**Which thickness of a film with (001) faces gives Rh (fcc) the density of states near the Fermi level we want?**

In this exercise, we look for the thickness of a film with (001) faces at which Rh (fcc) has a density of states near the Fermi level of 1.60 states/eV per atom, to within 0.01 states/eV per atom. The calculations use PBE in VASP. Keep in mind that runs exist for 5.7, 11.5, 17.2 and 23 Å only.

Our first run is at 23 Å. The result is 1.47 states/eV per atom.

With 17.2 Å, the next run gives 1.49 states/eV per atom. This is the only direction left, because the first run used the last setting at one end of the range and its value was too low.

This is an improvement, but not yet enough, so we continue to 5.7 Å and get 1.59 states/eV per atom.

This lies within the tolerance of the target, so no further runs are needed.